**Density across crystals that contain nitrogen: locating a target value**

The candidates are 11 crystals that contain nitrogen, and the target is a density of 5.5 g/cm³, within 0.3 g/cm³. Calculations with r2SCAN in VASP treat them one at a time.

The table gives the known mean atomic mass of every candidate.

```json
[
  {"candidate": "Cr2FeRuN (P4/mmm)", "mean atomic mass (u)": 54.98},
  {"candidate": "HfMoN2 (P3m1)", "mean atomic mass (u)": 75.61},
  {"candidate": "TaCrN2 (Imm2)", "mean atomic mass (u)": 65.24},
  {"candidate": "Zr5Hf3N8 (P-6m2)", "mean atomic mass (u)": 68.98},
  {"candidate": "NaAsNCl (R3m)", "mean atomic mass (u)": 36.84},
  {"candidate": "AlB4As4N (R3m)", "mean atomic mass (u)": 38.39},
  {"candidate": "WMo3N2 (Cm)", "mean atomic mass (u)": 83.28},
  {"candidate": "KH2N (P4_2/ncm)", "mean atomic mass (u)": 13.78},
  {"candidate": "TaMoN (P4/nmm)", "mean atomic mass (u)": 96.97},
  {"candidate": "LaLuN2 (P4/mmm)", "mean atomic mass (u)": 85.47},
  {"candidate": "Sc2GaIn2N5 (R-3m)", "mean atomic mass (u)": 45.93}
]
```

For crystals that contain nitrogen, earlier results link a higher mean atomic mass with a higher density in most cases, which indicates where to look next.

1. First, NaAsNCl is calculated, giving a density of 3.8 g/cm³.
2. A value that is too low calls for a higher mean atomic mass, so Sc2GaIn2N5, whose mean atomic mass is 45.93 u, is calculated next, giving 6.6 g/cm³.
3. A straight line through the last two results puts the target at a mean atomic mass of about 42.36 u. Of the remaining candidates, AlB4As4N comes nearest with 38.39 u and gives 4.8 g/cm³.

The results so far, read with the rule that directed the search, narrow the mean atomic mass of the wanted crystal to the range from 38.39 u to 45.93 u. No candidate not yet computed falls within it, so the search ends here after three runs. The best approach to the target of 5.5 g/cm³ was 4.8 g/cm³, obtained for AlB4As4N.